We calculate the density of 13 crystals that contain chromium one by one with MACE-MPA-0 in MACE until one reaches 7.3 g/cm³ within 0.2 g/cm³. The following table gives the known mean atomic mass for each candidate.

| candidate | mean atomic mass (u) |
|---|---|
| ZrNb2CrN4 (Cm) | 48.1 |
| NbCrO4 (Cmmm) | 34.8 |
| MnCrB2 (P2/c) | 32.1 |
| CrH2 (fluorite) | 18.0 |
| CrMo2CN2 (Imm2) | 47.3 |
| VCr4CuS8 (F-43m) | 41.4 |
| CrFeO3 (R-3) | 31.2 |
| Cr4InAgSe8 (F-43m) | 75.9 |
| CrAl3 (Cu3Au type) | 33.2 |
| CrIn2TeO8 (Cmmm) | 44.8 |
| La2VCrO6 (R-3) | 47.7 |
| CrAuS2 (R3m) | 78.3 |
| Hf2CrN3 (P-3m1) | 75.2 |

Among crystals that contain chromium, a higher mean atomic mass mostly goes with a higher density, according to earlier results. The search uses this to pick candidates.

For CrH2, the first candidate, we get 5.2 g/cm³. To bring the value up, we take NbCrO4, a crystal with a higher mean atomic mass of 34.8 u. The result is 5.1 g/cm³. NbCrO4 does not follow the rule of thumb: its result moves away from the target. Other factors besides mean atomic mass play a part, and we keep searching. We are below the target and move to a higher mean atomic mass: ZrNb2CrN4, at 48.1 u, yields 7.3 g/cm³. With this result the crystal matches 7.3 g/cm³, and the search stops after three runs.